### The lattice parameter a of Na6ZnSe4 (P6_3mc) as a function of share of Se replaced by S

Using PBEsol in Quantum ESPRESSO, we looked for the share of Se replaced by S at which the lattice parameter a of Na6ZnSe4 (P6_3mc) comes to 8.91 Å, allowing a deviation of 0.01 Å. Calculations are available only at 0, 25, 50, 87.5 and 100 %, so the answer is limited to these settings.

Starting at 25 %, we obtain 9.22 Å. As the result is too high and the direction is not yet known, a second run at 50 % followed, giving 9.06 Å.

A linear estimate from the last two runs points to about 73 %. We used 87.5 %, as near to this as possible, and found 8.91 Å. That is close enough to the target, 8.91 Å, and the search stops here after three runs.